ScTiN2 (Pmmn): strain along [010] under uniaxial stress required for a target transverse strain

The aim is the strain along [010] under uniaxial stress that brings the transverse strain of ScTiN2 (Pmmn) to 0.21 %, within 0.03 %. Calculations with PET-MAD-S 1.6 in UPET answer this. Calculations are available only at -2, -1, +1 and +2 %.

A first run at −2 % gives 0.37 %. As a crystal that is stretched in one direction usually shrinks across it and the result so far is too high, the search moves to +1 %, giving −0.16 %.

From a straight line through the last two results, the target lies at about −1.1 %. We run at −1 %, the nearest setting available, and obtain 0.19 %. The target of 0.21 % is thus met within tolerance, after three runs.

Below, each run is listed in the order in which it was carried out.

```
strain (%)  transverse strain (%)
−2                           0.37
1                           −0.16
−1                           0.19
```